**CdZnS2 (P3m1): finding the strain along [0001] under uniaxial stress that gives a chosen maximum zone-centre phonon frequency without LO shift**

At what strain along [0001] under uniaxial stress does the maximum zone-centre phonon frequency without LO shift of CdZnS2 (P3m1) reach 332.90 cm⁻¹, within 0.50 cm⁻¹? Calculations with PBEsol in VASP 6.6.1 answer this question. The settings open to calculation are -3.6, -2.4, -1.2 and 0 %.

At 0 %, the calculation yields 325.21 cm⁻¹. With the first run at the edge of the range and its value too low, one side of the range is closed. The next run is at -1.2 %. Its value is 329.38 cm⁻¹. By a linear estimate, the target lies at about -2.2 %. The closest setting we can use is -2.4 %, which gives 333.23 cm⁻¹. This meets the target of 332.90 cm⁻¹ within the tolerance. The search stops after three runs.

All of these runs are collected in the following table. They appear in the order in which they were carried out.

| strain (%) | max. phonon at Γ, no LO shift (cm⁻¹) |
|---|---|
| 0 | 325.21 |
| -1.2 | 329.38 |
| -2.4 | 333.23 |